At which biaxial strain in the (0001) plane does the volume per atom of Ni4CuAuSn2 (R-3m) reach 14.119 Å³, within 0.040 Å³? We answer this with PBEsol calculations in GPAW 26.7.0. Calculations are available only at 0, +1.5, +3 and +4.5 %.

At 0 %, the result is 13.569 Å³. Because stretching a crystal usually gives it more volume, a value that is too low points to +1.5 %. It gives 13.819 Å³. Linear estimation puts the target at about +3.3 %. The nearest setting available is +3 %, giving 14.095 Å³. This is within tolerance of the target, and no further runs are needed.

The following table collects all runs above, in order of execution.

```
strain (%),volume per atom (Å³)
0,13.569
1.5,13.819
3,14.095
```